In search of the right pressure: the volume per atom of Ni3PdSi3Ge (Pm)

For Ni3PdSi3Ge (Pm), I searched for the pressure that sets its volume per atom to 12.81 Å³, within 0.06 Å³, using PBE in CP2K. The settings available to me were limited to 0, 4, 8, 12 and 16 GPa.

My first run, at 0 GPa, gives 13.44 Å³.

So far the value was too high. It is well established that pressure lowers the volume per atom, so the next setting to try was 8 GPa, and it gave 12.81 Å³. That result lies within the tolerance, so two runs were all it took.